# Selecting from single layers by work function

Among 10 single layers, a crystal with a work function of 4.9 eV, within 0.1 eV, is sought. The candidates are calculated individually with PBE in GPAW 26.7.0. Earlier calculations provide the mean nearest-neighbour distance for every candidate, as given in the following table.

| candidate | mean nearest-neighbour distance (Å) |
|---|---|
| CuCl2 | 2.2773 |
| TiPtSe4 | 2.5495 |
| MoS2 | 2.4130 |
| TiSn2Se6 | 2.6450 |
| TaNbTe2SeS | 2.5893 |
| ReTe2 | 2.6990 |
| FeBiSbTe4 | 2.9379 |
| ZrHfVSe6 | 2.6087 |
| MgCuCl4 | 2.4190 |
| InSbTeSe2 | 2.8394 |

Earlier results for single layers show that those with a larger mean nearest-neighbour distance mostly have a smaller work function. This relation guides the choice of the next candidate.

1. MgCuCl4 is calculated first. Its work function is 6.8 eV.
2. Being too high, the last result points to a larger mean nearest-neighbour distance. InSbTeSe2, with 2.8394 Å, is calculated next and gives 5.5 eV.
3. The last value being too high, FeBiSbTe4 follows, with a larger mean nearest-neighbour distance of 2.9379 Å. It returns 4.4 eV.

The search ends without a match. Based on the results so far and the rule guiding the search, the wanted crystal should have a mean nearest-neighbour distance between 2.8394 Å and 2.9379 Å, yet none of the untried candidates falls in that range. The closest result was that of FeBiSbTe4, at 4.4 eV.